At which pressure does the linear thermal expansion coefficient at 300 K of BP (zinc blende) reach 2.36 ×10⁻⁶/K, within 0.07 ×10⁻⁶/K? Calculations with PBEsol in Quantum ESPRESSO answer the question. Calculations are available only at 0, 5, 10 and 20 GPa.

The calculation at 0 GPa, the first in the series, gives 2.85 ×10⁻⁶/K. The search began at the end of the range of settings, where the result came out too high. This leaves settings on one side only. With 10 GPa the calculation gives 2.05 ×10⁻⁶/K. By a linear estimate from the last two runs, the target lies at about 6.1 GPa. The closest setting that can be used is 5 GPa, and it gives 2.40 ×10⁻⁶/K. The target is reached within the tolerance, and the search finishes here.